Using PET-OMat-S in UPET, we search for the share of N replaced by P at which AlBN2 (P-4m2) has a lattice parameter a of 3.34 Å, to within 0.03 Å. Calculations are available only at 0, 25, 50, 75 and 100 %.

We begin at 50 %, which gives 3.14 Å.

A single run leaves the direction open, and the value is below the target. We therefore calculate at 100 % as well and obtain 3.50 Å.

Drawing a straight line through the last two results gives about 78 % for the target. At 75 %, the nearest setting available, the result is 3.33 Å.

With this, the search for 3.34 Å is complete after three runs.